The workflow calculates the minimum direct gap of 10 crystals that contain zirconium, one at a time. It stops when a result lies within 0.1 eV of 1.4 eV. The calculations use PBEsol in GPAW 26.7.0.

Earlier calculations give the formation energy for every candidate. They are listed below.

| candidate | structure | formation energy (eV/atom) |
|---|---|---|
| Zr3SnO8 | Pm-3m | -2.9824 |
| Zr7Pb2O16 | R-3 | -3.1455 |
| Cs2Zr2Au2PN3 | Fmm2 | -0.5204 |
| Zr2GeO6 | Immm | -2.6505 |
| ZrTiO4 | P2/c | -3.2849 |
| ZrTi3O8 | C222 | -3.1907 |
| ZrMn2GeO6 | R3 | -2.0298 |
| ZrHf2TiS8 | I-42m | -1.3273 |
| ZrSnSe4 | I-4 | -0.5807 |
| SrZrAl2O6 | P4/mmm | -3.0008 |

For crystals that contain zirconium, earlier results show a trend. Where the formation energy is higher, the minimum direct gap is mostly smaller. The choice of candidates follows this trend.

The first calculation is for ZrSnSe4. The minimum direct gap is 1.1 eV. This result is too low. The next candidate therefore has a lower formation energy. It is ZrHf2TiS8, with a formation energy of -1.3273 eV/atom. Its result is 0.7 eV. The rule of thumb fails for ZrHf2TiS8, whose result moved away from the target. This shows that the formation energy does not explain everything. The search proceeds. Since the value is too low, the next crystal needs a lower formation energy. ZrMn2GeO6 has a formation energy of -2.0298 eV/atom. Its calculated value is 1.4 eV. The target of 1.4 eV is met by this crystal. The search stops after three runs.